Finding the share of As replaced by P that gives CaAs3 (C2/m) a desired volume per atom

The question addressed here is at which share of As replaced by P the volume per atom of CaAs3 (C2/m) reaches 21.7 Å³, within 0.2 Å³, and it is answered by optB88-vdW calculations in CP2K. Calculations are available only at 0, 16.7, 66.7, 83.3 and 100 %, so the answer can be given only in terms of these settings.

At 100 %, the initial run produces 20.4 Å³.

With the first run at one end of the range producing a value that was too low, only settings lying on one side were left to examine. Of these, 66.7 % came next, and the result was 21.6 Å³.

The result is thus within the tolerance, which concludes the search after two runs.